We are given 15 crystals of space group P1. We look for one whose formation energy equals -1.0286 eV/atom to within 0.0600 eV/atom. Each candidate is calculated separately with PBE in VASP. We already know the mean nearest-neighbour distance for every candidate from earlier calculations. They are collected in the following table.

\begin{tabular}{lr}
\hline
candidate & mean nearest-neighbour distance (Å) \\
\hline
ZnAg2SiSe4 & 2.41 \\
Sc2AlIn3N6 & 2.04 \\
SiGeSn2O8 & 1.78 \\
Hf2TiGeO8 & 1.91 \\
Al5Sb2AsP2 & 2.46 \\
In4AsPO10 & 1.84 \\
Mg4SiGe2SnN8 & 1.90 \\
GeSnTeSe & 2.75 \\
LiCuAgTeS3I & 2.43 \\
Ge2Sb2Te5 & 2.86 \\
Li2AsPSe4 & 2.43 \\
Al2CuAgSe2S2 & 2.35 \\
SiGeN2O & 1.71 \\
AlGa2In3N6 & 1.99 \\
BiSbAsPO10 & 1.74 \\
\hline
\end{tabular}

Earlier results give us a guide for crystals of space group P1. The mean nearest-neighbour distance and the formation energy mostly rise together in them. So a larger mean nearest-neighbour distance points to a higher formation energy.

The search begins with Mg4SiGe2SnN8, which gives -0.6577 eV/atom.

Too high. Next comes SiGeN2O, with a smaller mean nearest-neighbour distance of 1.71 Å. It yields -1.0528 eV/atom.

The result agrees with the target -1.0286 eV/atom within the tolerance. The search ends with this crystal after two runs.